The question was which of 15 crystals that contain zinc came to a Young's modulus of 101.11 GPa, within 4.00 GPa. Candidates were calculated one after the other with SevenNet-0 in SevenNet 0.13.0.

Values of formation energy from earlier calculations, one per candidate:

| candidate | formation energy (eV/atom) |
|---|---|
| HfZn4SiO8 (I-4) | -2.1002 |
| MgZn2CdO4 (P-42m) | -1.6323 |
| Na2MnZnAs2 (P-4m2) | -0.3617 |
| ZnCd2HgS4 (P3m1) | -0.5288 |
| Mg2Zn2SiSnO8 (C2/m) | -2.0699 |
| Mg2Zn3CdO6 (C2) | -1.7771 |
| MgZn2CdO4 (Ima2) | -1.6122 |
| ZnCdO2 (R-3m) | -1.1594 |
| ZnCrGaFe (P4mm) | -0.0011 |
| Mg4ZnO5 (R-3m) | -2.4524 |
| ZnCd3O4 (P-43m) | -1.1294 |
| HfZn3Al3 (R-3m) | -0.1328 |
| Mg2Zn3O5 (R3m) | -1.9414 |
| ZnAl3 (P6_3/mmc) | 0.0194 |
| Zn2Cd2TeSe3 (P3m1) | -0.6061 |

The next candidate was chosen using earlier results for crystals that contain zinc, in which a higher formation energy mostly came with a lower Young's modulus.

A first calculation on Mg2Zn3O5 gave a Young's modulus of 111.85 GPa. Result too high. Moved to a higher formation energy with Mg2Zn3CdO6 (-1.7771 eV/atom): 101.29 GPa. That matched the target of 101.11 GPa within the tolerance, and the search among crystals stopped here.